## Which strain along [001] under uniaxial stress gives Sr2TiNbO6 (P4/mmm) the wanted uniaxial stress

At which strain along [001] under uniaxial stress does the uniaxial stress of Sr2TiNbO6 (P4/mmm) reach -8.4 GPa, within 0.8 GPa? We answer this with PBEsol calculations in VASP. The choice of settings is limited to -2.4, -1.2, +1.2 and +2.4 %.

A first run at +2.4 % returns 6.7 GPa. The value so far is too high. Since more stretching needs more tensile stress, the next run uses -1.2 %. It gives -4.1 GPa. A straight line through the last two points hits the target at about -2.6 %. At -2.4 %, the closest available, we obtain -8.7 GPa. This falls within the tolerance. The search is complete after three runs.